**Adjustment of the density of Pt4Si3Ge (Cmc2_1) by biaxial strain in the (001) plane**

The following runs, performed with r2SCAN in VASP 6.6.1, seek the biaxial strain in the (001) plane that brings the density of Pt4Si3Ge (Cmc2_1) to 12.47 g/cm³, with a tolerance of 0.01 g/cm³. Calculations are available only at the following settings: -1, -0.5, 0, +0.5 and +1 %.

Starting at 0 %, the value obtained is 12.60 g/cm³. So far the result is too high. It is known that stretching a crystal usually lowers its density. The search therefore moves to +0.5 %, which yields 12.53 g/cm³.

The straight line defined by the last two runs meets the target at approximately +0.93 %. The next run is therefore made at +1 %, the nearest available setting, giving 12.46 g/cm³. With this result inside the tolerance, the search is complete after three runs.

The table that follows gathers all of the runs described above, in their original order.

| strain (%) | density (g/cm³) |
|---|---|
| 0 | 12.60 |
| 0.5 | 12.53 |
| 1 | 12.46 |